The aim is to find the strain along [0001] under uniaxial stress at which the minimum direct gap of SiO2 (P3_121) equals 5.909 eV to within 0.004 eV. Calculations were performed with PBEsol in GPAW. Calculations are available only at 0, +1.2, +2.4 and +3.6 %.

The initial calculation at 0 % yields 5.932 eV.

A value that is too high at the very end of the range leaves only the settings on one side to be tried, and the search accordingly moved to +1.2 %, where the result was 5.910 eV. This value lies within the tolerance of the target, and the search stops here.